The search covers 8 crystals of space group P2/c that contain oxygen and seeks a lattice parameter c of 4.977 Å, within 0.020 Å. Each step is one PBEsol calculation in CP2K.

Known beforehand is the mean atomic mass of every candidate:

| candidate | mean atomic mass (u) |
|---|---|
| YTaO4 | 55.64 |
| NbInO4 | 45.29 |
| LuNbO4 | 55.31 |
| TaAlO4 | 45.32 |
| ScNbO4 | 33.64 |
| LaTaO4 | 63.98 |
| ZnMoO4 | 37.55 |
| NbGaO4 | 37.77 |

For crystals of space group P2/c that contain oxygen, a higher mean atomic mass has mostly gone with a larger lattice parameter c in earlier results, and the choice follows this. For ZnMoO4, the first candidate, the lattice parameter c is 4.881 Å. Too low, so next a crystal with a higher mean atomic mass: NbInO4, at 45.29 u. It gives 5.163 Å. A straight line through the last two results puts the target at a mean atomic mass of about 40.18 u. Of those left, NbGaO4 (37.77 u) is nearest and gives 4.970 Å. This is the crystal sought, and the search stops here after three runs.